PBEsol calculations in Quantum ESPRESSO 7.5 are run one candidate at a time to find which of 13 crystals of space group C2 has a minimum direct gap of 3.815 eV, within 0.100 eV. Each candidate's mean nearest-neighbour distance, known from earlier calculations, is given in the following table.

| candidate | mean nearest-neighbour distance (Å) |
|---|---|
| Si4GeSnO12 | 1.647 |
| Ti3GeO8 | 1.776 |
| HfSi3Ge2N8 | 1.770 |
| TiC2O6 | 1.420 |
| YScSi2O7 | 1.729 |
| ScHf2AlO7 | 1.893 |
| Si3Ge2SnN8 | 1.772 |
| TaNb3Ga4O16 | 1.923 |
| Bi4Te3Se3 | 2.858 |
| K2Hg3Ge2S8 | 2.384 |
| Ga3AsP2O12 | 1.638 |
| SiGe2SnO8 | 1.719 |
| Si4Ge | 2.360 |

For crystals of space group C2, earlier results indicate that the minimum direct gap is mostly smaller where the mean nearest-neighbour distance is larger, which informs the choice of candidate.

For the first candidate, K2Hg3Ge2S8, the result is 1.971 eV. Since the result is too low, Ti3GeO8 is chosen for its smaller mean nearest-neighbour distance (1.776 Å). It gives 3.598 eV. The last two results, joined by a straight line, suggest a mean nearest-neighbour distance near 1.695 Å. Next is SiGe2SnO8 (1.719 Å), the closest remaining, with 2.932 eV. SiGe2SnO8 moved the result away from the target. Mean nearest-neighbour distance is evidently not the only factor, and the search continues. Since the result is too low, Ga3AsP2O12 is chosen for its smaller mean nearest-neighbour distance (1.638 Å). It gives 3.880 eV. This is within the tolerance of the target, so this crystal is the one sought.